We search 11 crystals of space group P3m1 for a minimum direct gap of 0.69 eV, allowing 0.10 eV. One candidate at a time is calculated with MS2 in VASP. The crystal structures had been relaxed with PBE before these calculations. Known values of the mean atomic mass for the candidates are listed here.

```
candidate   mean atomic mass (u)
Al7InN8                     26.0
Mg3Se2S                     43.8
Cd5PbTe5Se                 123.9
Mg2Pb4SeS5                  93.1
Ga3As2P                     65.0
Pb2SeS                     131.4
Al7BN8                      19.5
BaCd2TeC                   100.4
ScGaInN3                    45.3
Mg2Zn4SeS5                  45.8
AlGa2As3                    65.2
```

For crystals of space group P3m1, earlier results link mean atomic mass and minimum direct gap: where the mean atomic mass is higher, the minimum direct gap is mostly smaller. This trend guides the choice.

We start with Al7BN8 and obtain 4.30 eV. The value exceeds the target. A crystal with a higher mean atomic mass is next, Cd5PbTe5Se with 123.9 u, and it gives 0.69 eV. The match is within the tolerance, so the search over crystals is complete.